### A search among crystals that contain oxygen for a chosen density

To find a crystal among 13 crystals that contain oxygen with a density of 4.5 g/cm³, within 0.1 g/cm³, the candidates were calculated one by one with PBE, using CP2K 2026.2.

The search made use of the mean atomic mass, known for every candidate, as listed in the following table.

```
candidate,structure,mean atomic mass (u)
KBa4Bi3O,I4/mcm,136.82
Li2HgGeO4,C222_1,43.89
Li2CdSiO4,C2/m,27.30
Sr2RuSnO6,I4/m,49.10
BaSrCuTeO2,P4/mmm,74.68
GaIn2Cu3O6,C2/m,48.83
CaRuSO2,P4/mmm,41.04
WSeO6,Pmma,44.85
HfTiO4,P2_1,48.39
BaCaTi2O6,R3m,36.91
ScInO3,R3,41.55
HfPbO3,P4mm,86.74
LaYTa2O8,C2,59.81
```

For crystals that contain oxygen, a higher mean atomic mass had mostly coincided with a higher density in earlier results, so candidates were selected with this in mind.

For the first candidate, BaCaTi2O6, the calculation gave a density of 4.8 g/cm³. The value exceeded the target, and Li2CdSiO4, whose mean atomic mass of 27.30 u was lower, was calculated next. It gave 4.5 g/cm³. It was thus the crystal the search had aimed at, and no further candidates were examined.